Crystals of space group P4/mmm: looking for a given longitudinal speed of sound

Our goal is a longitudinal speed of sound of 2.3 km/s, within 0.3 km/s, among 13 crystals of space group P4/mmm. We run MACE-MPA-0 in MACE on one candidate at a time. We start from the mean nearest-neighbour distance of each candidate, which earlier calculations provide. The table shows the values.

| candidate | mean nearest-neighbour distance (Å) |
|---|---|
| ZrTaGe2 | 2.6604 |
| CaTiTeO2 | 2.3415 |
| Cs2AuBiI6 | 3.2645 |
| Ba2ZrHfO6 | 2.2814 |
| La2Ga8Co | 2.8440 |
| Nb3SnPb2O9 | 2.2072 |
| CaTiAl2O6 | 1.9632 |
| TaVW2 | 2.7490 |
| NbAl5Co4 | 2.5013 |
| MgTiAl2O6 | 1.9512 |
| SrTiAl2O6 | 1.9784 |
| Cs2AuPI6 | 3.0873 |
| KNaH2 | 2.6484 |

Within crystals of space group P4/mmm, earlier results link the two properties. Crystals with a larger mean nearest-neighbour distance mostly have a lower longitudinal speed of sound, and we pick the next candidate with this in mind.

The search begins with ZrTaGe2. Its longitudinal speed of sound is 4.9 km/s. That is too high, so we move to a crystal with a larger mean nearest-neighbour distance: Cs2AuBiI6, at 3.2645 Å. It gives 2.2 km/s. With this result, the crystal we were after has been found.